### Thickness of a film with (001) faces needed for a given mean nearest-neighbour distance in Nb (bcc)

At which thickness of a film with (001) faces does Nb (bcc) reach a mean nearest-neighbour distance of 2.7386 Å, within 0.0030 Å? Runs with r2SCAN+SOC in the unnamed code answer this. The available settings are 4.9, 8.2, 11.4 and 14.7 Å, and no others can be run.

Run 1: 14.7 Å, result 2.8024 Å. Starting at an end of the range gave a value that was too high. That leaves settings on one side only. The next run uses 8.2 Å and gives 2.7546 Å. Moving further in the same direction, to 4.9 Å: 2.7366 Å. This is within tolerance of the target, so the search ends.